Calculations at the MACE-MPA-0 level in MACE were used to locate the biaxial strain in the (10-10) plane at which GaInCd2O5 (P6_3/mmc) attains a volume per atom of 14.23 Å³, to within 0.01 Å³. Runs can be carried out only at -0.8, 0, +0.8 and +1.6 %, with no intermediate settings.

The first run, at 0 %, gives 14.14 Å³.

So far the value is too low. It is known that stretching a crystal usually gives it more volume, and the search therefore continues with +0.8 %, for which we obtain 14.23 Å³.

The result lies close enough to 14.23 Å³ to fall within the tolerance, and no further runs are needed.